## Minimum direct gap of crystals that contain nitrogen and selection of a candidate

For 13 crystals that contain nitrogen, the task is to find one whose minimum direct gap equals 1.47 eV within 0.10 eV, by calculating the minimum direct gap of single candidates in VASP 6.6.1 with PBEsol. The table below lists the mean nearest-neighbour distance of the candidates, as determined in earlier calculations.

| candidate | structure | mean nearest-neighbour distance (Å) |
|---|---|---|
| GaInN2 | I-42d | 2.01 |
| GaIn3N4 | C2/m | 2.19 |
| SnNF | half-Heusler | 2.26 |
| ZnGa6SiN8 | P-42m | 1.87 |
| Mg4Zr2SiGeN8 | P1 | 1.93 |
| AlGa2N3 | P-3m1 | 2.07 |
| Al7InN8 | P3m1 | 1.91 |
| ZnMoN2 | P6_3/mmc | 2.12 |
| Si5SnN8 | F-43m | 1.86 |
| ScAl2InN4 | R3m | 2.13 |
| Al3InN4 | Pmm2 | 1.92 |
| Al3In2B3N8 | Pm | 1.73 |
| Sr3AsN | Pnma | 2.69 |

For crystals that contain nitrogen, earlier results indicate that the minimum direct gap is mostly smaller where the mean nearest-neighbour distance is larger. The candidates are chosen on this basis. The search begins with Si5SnN8, giving 3.39 eV. To bring the value down, the search moved to a larger mean nearest-neighbour distance: SnNF, with 2.26 Å, gave 0.34 eV. A linear estimate from the last two points places the target near a mean nearest-neighbour distance of 2.11 Å. The closest remaining candidate is ZnMoN2, at 2.12 Å, which yielded 1.54 eV. The value falls within the tolerance, so the search was stopped at this crystal.